We want the biaxial strain in the (0001) plane at which CsLi3S2 (P-3m1) has a volume per atom of 33.568 Å³, to within 0.040 Å³. The runs use PW91 in GPAW. The available settings are -2, -1, 0 and +1 %. There are no runs at any other setting.

The first run is at 0 % and gives 33.932 Å³. Current value: too high. The physics says that stretching a crystal usually gives it more volume, so the next setting is -1 %, and it yields 33.556 Å³. That is close enough to 33.568 Å³, within the tolerance, so the search ends after two runs. If we interpolate between runs, the value 33.568 Å³ falls at about -0.97 %.